Calculations with PBEsol in VASP are used to find which of 10 crystals of space group C2/m that contain oxygen has a minimum direct gap of 3.63 eV. Candidates are taken one by one, and a deviation of up to 0.10 eV is accepted. Before these calculations, the structures had been relaxed with PBE.

The candidates and their known mean atomic masses are as follows.

| candidate | mean atomic mass (u) |
|---|---|
| Lu4HfSe4O4 | 96.79 |
| GaInO3 | 46.51 |
| MgZnO2 | 30.42 |
| Y2Si2O7 | 31.45 |
| LiNbO3 | 29.57 |
| HfSn3O8 | 55.22 |
| Pb6Te5O | 158.10 |
| HgSiO3 | 55.33 |
| Sr2TiSnO6 | 43.78 |
| LuAlO3 | 49.99 |

Previous results for crystals of space group C2/m that contain oxygen suggest a link: a higher mean atomic mass mostly comes with a smaller minimum direct gap. The choice of candidates follows this. The first candidate is Sr2TiSnO6. Its minimum direct gap comes out as 2.79 eV. The result is below the target. A crystal with a lower mean atomic mass is next, LiNbO3 at 29.57 u, and it gives 3.63 eV. This is the crystal the search was aiming for.